This search looks for the shear strain between [1-100] and [0001] at which the maximum zone-centre phonon frequency without LO shift of Pd (hcp) equals 195 cm⁻¹ within 1 cm⁻¹. Each run is an MEAM calculation in LAMMPS 22 Jul 2025. Calculations can be run at 0, +2.25, +4.5 and +6.75 %, but not at values in between or beyond these.

Starting at 0 %, I get 191 cm⁻¹.

Because the first run, at the end of the range, gave a value that was too low, I could only move in one direction. I chose +4.5 % and obtained 195 cm⁻¹. The value is within the tolerance, which completes the search in two runs.